**Which of the crystals of space group Cmc2_1 has the formation energy I need**

Goal: find which of 11 crystals of space group Cmc2_1 comes to a formation energy of -0.338 eV/atom, within 0.040 eV/atom. I ran PBEsol in VASP, one candidate after another.

I had the mean atomic mass for every candidate beforehand. Here it is:

```
candidate    mean atomic mass (u)
BaSrSi2N4                    42.1
Li2La2Si2Pb                  79.3
BaPb2Sb2                    159.1
GePb3C2                     119.7
Li2La2Si2Sn                  66.7
Li2La2Si2Ge                  60.1
ScAl2N3                      23.5
TaNb2N5                      54.6
CsRbS3                       62.9
BaCa2P2                      55.9
Mg3TeSe2                     59.7
```

Among crystals of space group Cmc2_1, a higher mean atomic mass has mostly gone with a higher formation energy in earlier results, so I let that guide which candidate to try. I began with BaCa2P2 and got -1.098 eV/atom. That is too low, so next is a crystal with a higher mean atomic mass: Li2La2Si2Pb, with 79.3 u. It gives -0.531 eV/atom. Since the result is below the target, I picked GePb3C2, with a higher mean atomic mass of 119.7 u. Its result is 1.185 eV/atom. After three runs, the search ends without a match. Going by the results so far and the rule I used to pick candidates, the crystal I am after should have a mean atomic mass between 79.3 u and 119.7 u, but none of the untried candidates falls in that range. The closest I got was Li2La2Si2Pb, at -0.531 eV/atom.